Which of 12 crystals that contain selenium has a transverse speed of sound of 2.04 km/s, to within 0.02 km/s? The transverse speed of sound is calculated with PET-OMat-S+D3(BJ) in UPET 0.3.1, one candidate at a time. Each candidate's mean atomic mass is available in advance, and the values are set out below.

| candidate | structure | mean atomic mass (u) |
|---|---|---|
| Na4Se5S | Cm | 51.89 |
| Mg5TeSe4 | I-4m2 | 56.50 |
| FeSeS | P2_12_12 | 55.63 |
| MgAlSe2I | P2/m | 67.23 |
| Cd4TeSe2S | P-42m | 95.91 |
| BaSe3 | P4/mbm | 93.56 |
| Zn2TeSe | R3m | 84.33 |
| AlInSe3 | R3c | 75.74 |
| Mg5TeSeS3 | Imm2 | 42.43 |
| Zn3HgSe4 | Cm | 89.08 |
| MgCd5SeS5 | Cm | 68.80 |
| LaAgSe2 | P2_12_12_1 | 101.18 |

We are guided by earlier results for crystals that contain selenium: within this group, a higher mean atomic mass mostly goes with a lower transverse speed of sound.

1. We begin with BaSe3, and its transverse speed of sound is found to be 1.99 km/s.
2. The result is below the target. The next candidate should have a lower mean atomic mass, and Zn2TeSe, at 84.33 u, gives 2.03 km/s.

This is the crystal that meets the target of 2.04 km/s, and we stop after two runs.